The aim is to find the strain along [1-100] under uniaxial stress at which Hf2Ta3C5 (R-3m) has a density of 13.984 g/cm³, within 0.008 g/cm³. The runs were made with PBEsol in GPAW. The choice is limited to -1, -0.5, 0, +0.5 and +1 %, since these are the only settings at which runs can be made.

A first run is made at −0.5 %. It gives 13.951 g/cm³.

It is known that stretching a crystal usually lowers its density. As the value obtained so far is too low, the search moves to −1 %, and the result there is 13.990 g/cm³. This meets the target of 13.984 g/cm³ within the tolerance, and no further runs are needed.